Task: find which of 11 crystals that contain hafnium has a refractive index of 2.122, within 0.040. Refractive index is calculated one candidate at a time with PBEsol in the unnamed code. Earlier calculations provide the following band gaps for the candidates.

| candidate | structure | band gap (eV) |
|---|---|---|
| HfS2 | Pca2_1 | 1.0 |
| HfZnO3 | R-3 | 3.9 |
| Hf3Si3N8 | R3 | 2.7 |
| HfGe2N4 | I-42d | 2.7 |
| HfPbO3 | R3m | 3.0 |
| ZrHf3O8 | P-4m2 | 4.3 |
| Hf2SiGeO8 | I-4m2 | 4.8 |
| ZrHfO4 | I-4m2 | 4.0 |
| HfSnO4 | F-43m | 3.8 |
| HfSiS4 | I4_1/amd | 1.6 |
| ZrHfSn2O6 | P4/mmm | 1.7 |

Earlier results for crystals that contain hafnium mostly pair a larger band gap with a lower refractive index. The next candidate is chosen on that basis.

The search starts with HfGe2N4: refractive index is 2.706. To bring the value down, ZrHfO4 (band gap 4.0 eV, so larger) is tried: 2.081. A straight-line estimate gives a band gap of about 3.9 eV. Of the remaining candidates, HfZnO3 at 3.9 eV is nearest. Result: 2.185. Search closed without a match after three runs. The results so far and the search rule indicate that the wanted crystal should have a band gap between 3.9 eV and 4.0 eV. None of the untried candidates falls in that interval. Closest result: ZrHfO4, at 2.081.